**Tuning the volume per atom of Al2AsP (R3m) through the strain along [0001] under uniaxial stress**

The task is to find the strain along [0001] under uniaxial stress at which Al2AsP (R3m) has a volume per atom of 20.96 Å³. A deviation of 0.03 Å³ is allowed. Each run uses LDA in CP2K 2026.2. The runs are limited to -1.5, 0, +1.5 and +3 %.

We begin with 0 %. This gives 21.14 Å³. Our value is too high. It is known that stretching a crystal usually gives it more volume. This points to −1.5 % as the next setting. With −1.5 %, the value is 20.95 Å³. This value is close enough to the target. No further runs are needed.